We looked for a crystal among 8 crystals of space group Fmmm that contain boron whose lattice parameter b is 6.995 Å, with a tolerance of 0.030 Å. Each candidate was calculated in turn with MACE-MPA-0 in MACE 0.3.16. To guide the search, the table shows the known mean atomic mass of each candidate.

| candidate | mean atomic mass (u) |
|---|---|
| TaReB | 126.0 |
| FeCoB | 41.9 |
| TiReB | 81.6 |
| FePtB | 87.2 |
| CoNiB | 42.8 |
| NbReB | 96.6 |
| FeNiB | 41.8 |
| MnFeB | 40.5 |

Our choice was guided by earlier results for crystals of space group Fmmm that contain boron, where those with a higher mean atomic mass mostly also have a larger lattice parameter b. We started with TiReB, which gives 7.710 Å. This is higher than we want, so we went to MnFeB, whose mean atomic mass of 40.5 u is lower. We get 6.987 Å. So this is the crystal we were looking for.